# Adjustment of the volume per atom of TiSi (Pnma) by variation of pressure

This section determines the pressure required for TiSi (Pnma) to reach a volume per atom of 13.32 Å³ within 0.08 Å³. All runs were performed in Quantum ESPRESSO 7.5 at the PBE level. Of all conceivable settings, runs are possible only at 0, 5, 10 and 20 GPa.

At 0 GPa, the first calculation yielded 14.91 Å³. As the result is too high and pressure lowers the volume per atom, the search was moved accordingly. With 5 GPa, 14.44 Å³ was obtained.

From a straight line through the last two points, the target is expected at approximately 16.9 GPa, so the nearest available setting, 20 GPa, was used next, giving 13.36 Å³. At 20 GPa, the result of 13.36 Å³ satisfies the target of 13.32 Å³. In total, three runs were needed.